Calculations with VASP 6.6.1 at the r2SCAN level are applied to 9 crystals that contain oxygen, one at a time, to find a crystal whose maximum zone-centre phonon frequency without LO shift is 486 cm⁻¹ within 10 cm⁻¹.

Previous calculations have established the mean nearest-neighbour distance for each candidate, and the table that follows gathers these results.

| candidate | structure | mean nearest-neighbour distance (Å) |
|---|---|---|
| HfPbO3 | cubic perovskite | 2.2252 |
| Gd2TeO2 | I4/mmm | 2.5142 |
| Sc3GaO | Pm-3m | 2.3536 |
| Ca3GeO | Pm-3m | 2.5534 |
| ScNbO4 | P2/c | 1.9439 |
| IrO2 | rutile | 1.9677 |
| BaSiSO6 | F-43m | 1.8460 |
| SiSb2O7 | P6_3/m | 1.8107 |
| Ba2TiPbO6 | P4mm | 2.1552 |

Among crystals that contain oxygen, earlier results indicate that a larger mean nearest-neighbour distance mostly goes together with a lower maximum zone-centre phonon frequency without LO shift, which served as a guide in selecting the next candidate.

The first calculation, for Ba2TiPbO6, returns 719 cm⁻¹. Too high a result leads next to Gd2TeO2, whose mean nearest-neighbour distance of 2.5142 Å is larger, and the calculation gives 492 cm⁻¹. This value matches the target of 486 cm⁻¹ within the tolerance, so this crystal is the one sought.